Which of 11 crystals that contain gallium has a minimum direct gap of 1.476 eV, within 0.100 eV? The minimum direct gap is calculated for one candidate at a time. The calculations use SCAN0 in VASP. The crystal structures were relaxed beforehand with r2SCAN.

The table lists the mean atomic mass of each candidate. These values are already known.

```
candidate   structure  mean atomic mass (u)
AlGaIn2P4       P-4m2                    56
GaAlAs2          P3m1                    62
GaAl3As4          R3m                    56
Al2GaAs3         P3m1                    58
Li2GaInS4         I-4                    41
AlGaIn2As4      P-4m2                    78
Na2GaInS4         I-4                    45
GaInAu2S4         I-4                    88
GaInAg2S4         I-4                    66
K2GaInS4          I-4                    49
AlGaIn2Sb4      P-4m2                   102
```

Earlier results for crystals that contain gallium show a trend. Those with a higher mean atomic mass mostly have a smaller minimum direct gap. This guides the choice.

Start with GaAlAs2. The calculation gives 2.360 eV. The result is above the target. A crystal with a higher mean atomic mass is needed. AlGaIn2As4 has a mean atomic mass of 78 u, and it gives 1.933 eV. The value is too high. The next crystal, GaInAu2S4, has a higher mean atomic mass: 88 u. It gives 1.414 eV. This is the crystal we were looking for.